Goal: a volume per atom of 18.79 Å³ for LaMnSi2 (Cmcm), within 0.04 Å³, by tuning the biaxial strain in the (100) plane. Calculations: SevenNet-l3i5 in SevenNet. I can only run the calculations at 0, +1.2, +2.4 and +3.6 %.

The first run, at 0 %, gives 18.57 Å³. Result is too low. From physics, stretching a crystal usually gives it more volume. Next I ran +1.2 %, and it gave 18.82 Å³. Close enough to 18.79 Å³. Search done.